The aim was to find the pressure at which Ti (hcp) attained a mean nearest-neighbour distance of 2.753 Å within 0.005 Å. Calculations were performed with PBEsol in VASP. Only the settings 0, 4, 8, 12 and 16 GPa were available for the calculations.

A first calculation was performed at 16 GPa and yielded 2.735 Å.
It is known that pressure usually brings the atoms closer together. As the current value was too low, 12 GPa was tried next and yielded 2.756 Å.
The target of 2.753 Å was thus met within the tolerance, and no further runs were made.